We look for a crystal with an ionisation energy of 5.36 eV within 0.07 eV among 10 films with (11-20) faces. Each candidate gets its own HSE06@PBE calculation in GPAW. The structures come from a prior relaxation with r2SCAN.

Earlier calculations supply the band gap for all candidates. We list them in the table below.

```
candidate        crystal structure             film  band gap (eV)
KClO3(11-20)                   R3m           17.1 Å            6.6
MgSe(11-20)               wurtzite            4.2 Å            4.0
Si4GeSn(11-20)                P3m1  8.1 Å, H-capped            1.8
CdPbTeS(11-20)                 R3m            6.3 Å            2.5
CdZnS2(11-20)                  R3m            7.9 Å            3.0
Li2S(11-20)               P6_3/mmc            3.9 Å            3.9
SiC(11-20)                wurtzite  7.7 Å, H-capped            4.0
Ca2TeSe(11-20)                 R3m            4.7 Å            3.3
NaBiS2(11-20)                 R-3m            4.1 Å            3.1
Si3Ge2Sn(11-20)               P3m1  4.0 Å, H-capped            2.7
```

For films with (11-20) faces, earlier results link a larger band gap mostly to a higher ionisation energy. We pick candidates with this in mind.

Si4GeSn(11-20) comes first. Its ionisation energy is 5.00 eV. That is too low, so we take a crystal with a larger band gap: Si3Ge2Sn(11-20), with 2.7 eV. It gives 5.38 eV. That matches the target 5.36 eV within the tolerance, and the search stops at this crystal after two runs.